For LaScAlBiO6 (R3) I look for the strain along [1-100] under uniaxial stress that brings the density to 6.383 g/cm³ within 0.004 g/cm³. The runs are PBE calculations done in SIESTA 5.4.2. For this question I am restricted to runs at -3.6, -2.4, -1.2 and 0 %.

At 0 % the result is 6.321 g/cm³. Because stretching a crystal usually lowers its density, a value that is too low tells me which side to search. I choose -1.2 % and obtain 6.352 g/cm³. On a straight line through the last two runs the target lies at about -2.4 %, so I go to -2.4 %, the nearest setting on offer. It gives 6.381 g/cm³. With this value inside the tolerance, the search is complete after three runs.